**Finding the biaxial strain in the (001) plane that gives Sc3Al3Ga2P8 (Cmm2) the wanted in-plane stress**

At which biaxial strain in the (001) plane does the in-plane stress of Sc3Al3Ga2P8 (Cmm2) reach -1.77 GPa, within 0.20 GPa? I ran r2SCAN calculations in VASP to find out. For this check, the available settings are -1.6, -0.8, +0.8 and +1.6 %, so the answer has to come from one of those.

Starting point -0.8 %, result -0.81 GPa. More stretching needs more tensile stress. Given that the value is too high, -1.6 % is the sensible next setting, and it gives -1.63 GPa. Close enough to the target of -1.77 GPa. Done after two runs.